Goal: a band gap of 1.67 eV for Ca2ZrSnS6 (P2_1/c), within 0.01 eV, by choice of biaxial strain in the (001) plane. The runs are done with HSE06@PBE in GPAW. All structures had been relaxed beforehand with r2SCAN. The choice of settings is limited to -0.8, 0, +0.8 and +1.6 %.

The first run, at 0 %, gives 1.58 eV. Since the value is too low and the direction is unknown, we try +1.6 %. This gives 1.41 eV.

The linear estimate from the last two runs is about -0.85 %. We use the closest setting, -0.8 %, and get 1.67 eV. The value is close enough to the target, so the search ends after three runs.